At which biaxial strain in the (010) plane does the in-plane stress of Mg2Cd2SeS3 (Cmmm) reach −1.33 GPa, within 0.30 GPa? We answer this with calculations using PBE in VASP 6.6.1. We can only run the calculations at the following settings: -2, -1, +1 and +2 %. Values in between are not available.

We start at −2 % and get −3.08 GPa.

The value so far is too low. Since more stretching needs more tensile stress, the next run uses −1 %, and it gives −1.43 GPa.

We have hit the target of −1.33 GPa closely enough, so no more runs are needed. In total the search took two runs.